Using the unnamed code with PBE, we calculate the density of states near the Fermi level of 10 films with (100) faces that contain ruthenium one at a time, until one reaches 1.51 states/eV per atom within 0.05 states/eV per atom. The table below summarizes the mean nearest-neighbour distance of each candidate, taken from earlier calculations.

```
candidate         crystal structure                     film  mean nearest-neighbour distance (Å)
FeCo5Ru(100)                      –   8 Å, Ru at the surface                                2.436
Ru3W3S2O10(100)                   –   10 Å, S at the surface                                1.982
NiRu5(100)                   Pmn2_1                    8.1 Å                                2.542
LuRu2Si2(100)                I4/mmm                    6.2 Å                                2.498
VRuN(100)                     I-4m2                    8.1 Å                                2.004
ZrNiRuSi2(100)                I-4m2                    7.7 Å                                2.413
Ni2PtRu(100)                      –   9 Å, Ru at the surface                                2.557
Ru3W3Se2O10(100)                  –  10 Å, Se at the surface                                1.999
Ru2SbP(100)                  Pmn2_1                    6.3 Å                                2.359
NiRu2Si6(100)                  Immm                    7.7 Å                                2.342
```

For films with (100) faces that contain ruthenium, earlier results suggest a simple trend: the mean nearest-neighbour distance and the density of states near the Fermi level tend to rise together, so a larger mean nearest-neighbour distance mostly means a higher density of states near the Fermi level. We let this trend guide the search. The calculation for VRuN(100) comes first and gives 0.73 states/eV per atom. The result is below the target. We therefore choose a candidate with a larger mean nearest-neighbour distance, namely Ru2SbP(100) at 2.359 Å, and obtain 0.59 states/eV per atom. With Ru2SbP(100), the value moved away from the target rather than towards it. The mean nearest-neighbour distance alone does not settle the question, so the search continues. Since the value is too low, the next candidate should have a larger mean nearest-neighbour distance. We take NiRu5(100), with 2.542 Å, which gives 1.54 states/eV per atom. That matches the target of 1.51 states/eV per atom, so this is the crystal we wanted, and the search is complete after three runs.